To establish the share of Nb replaced by Ta that gives NbVN2 (P3m1) a density of states near the Fermi level of 0.499 states/eV per atom, within 0.004 states/eV per atom, a series of vdW-DF-cx calculations is run in VASP. The geometries were not optimized with the present method. They had been relaxed with PBEsol in advance. Calculations are available only at 0, 33.3, 66.7 and 100 %.

Initially, a run is made at 66.7 %. It returns 0.532 states/eV per atom.

Since the result exceeds the target and the direction of the dependence is not yet known, a further run follows at 100 %. The result there is 0.499 states/eV per atom.

This lies within the tolerance, and no further runs are required.